The question is at which strain along [11-20] under uniaxial stress the maximum zone-centre phonon frequency without LO shift of HfSe2 (CdI2 type) reaches 234.89 cm⁻¹, within 0.50 cm⁻¹. I answer it with PET-MAD-S 1.6+D3(BJ) calculations in UPET. Keep in mind that the setup allows -1.6, -0.8, 0, +0.8 and +1.6 % and nothing else.

My first run is at 0 %. It gives 230.07 cm⁻¹. That falls short of the target, but one run alone does not show which way to go. At -1.6 % I get 234.91 cm⁻¹. So -1.6 % does it, with 234.91 cm⁻¹, after two runs. By interpolation between the runs, the value would be exactly 234.89 cm⁻¹ at about -1.593 %.